### Finding the biaxial strain in the (100) plane that gives Sr2TiO4 (I4/mmm) the wanted strain normal to the plane

The question addressed here is at which biaxial strain in the (100) plane the strain normal to the plane of Sr2TiO4 (I4/mmm) reaches -0.3 %, within 0.1 %, and calculations with UPET 0.3.1 at the PET-MAD-S 1.6+D3(BJ) level are used to answer it. It should be kept in mind that the available settings are limited to -1.5, -0.75, +0.75 and +1.5 %.

A calculation at +1.5 % provides the starting value of -0.8 %. The result so far was too low, and since a crystal that is stretched in a plane usually gets thinner across it, the next run used -0.75 %, which gave 0.4 %.

A straight line through the last two runs reaches the target at about +0.56 %, and the nearest available setting, +0.75 %, gives -0.4 %. This value is within the tolerance of the target, so no further runs were needed, and the search was complete after three runs.